At what share of Ta replaced by Nb does the density of states near the Fermi level of Ta (bcc) reach 1.33 states/eV per atom, within 0.01 states/eV per atom? Calculations with PBE in CP2K answer this. The choice of setting is limited to 0, 25, 50 and 75 %.

We start at 75 % and get 1.39 states/eV per atom. The result is too high, and the first run sat at the edge of the range. So only one direction is left. Running 50 % gives 1.37 states/eV per atom. The step helped but fell short. Continuing to 25 % gives 1.33 states/eV per atom. Close enough to the target of 1.33 states/eV per atom. The search ends after three runs.